Exercise: at which biaxial strain in the (001) plane does the density of TaNb7C4N4 (C2) reach 8.60 g/cm³, within 0.01 g/cm³? Calculations with r2SCAN in VASP 6.6.1 answer this. Only the settings 0, +0.8, +1.6 and +2.4 % can be used for runs.

The first run, at 0 %, gives 8.69 g/cm³.

The value is too high. We know that stretching a crystal usually lowers its density, so +0.8 % is the setting to try, and it yields 8.60 g/cm³. Answer: +0.8 %, which gives 8.60 g/cm³. Two runs were needed in all.